## A worked search: the mean nearest-neighbour distance of crystals of space group P2/m

Which of 10 crystals of space group P2/m had a mean nearest-neighbour distance of 2.6972 Å, within 0.0100 Å? To find out, we calculated the mean nearest-neighbour distance of one candidate at a time, using PBE+D3(BJ) in VASP. Before starting, we collected the known mean atomic mass of each candidate in a table.

```
candidate   mean atomic mass (u)
SnPb3I8                      146
TiVS4                         38
ZrSnSe4                       88
Al4Se3S3                      44
NbInP2Br2                     72
NiSbTe4                      115
Ti2TaSnSe8                    86
NbInP2Cl2                     57
YNbSe4                        83
NbInP2I2                      87
```

We used a trend seen in earlier results for crystals of space group P2/m: those with a higher mean atomic mass mostly had a larger mean nearest-neighbour distance. This guided which candidate we picked.

We began with TiVS4 and obtained a mean nearest-neighbour distance of 2.3575 Å. We were below the target. Following the rule of thumb, we tried YNbSe4, whose mean atomic mass of 83 u is higher. The result was 2.6270 Å. A straight line through the last two results put the target at a mean atomic mass of about 95 u. Of the candidates left, ZrSnSe4 came nearest (88 u), and it gave 2.6980 Å. The value lay within the tolerance, so this crystal was the one, and the search was complete after three runs.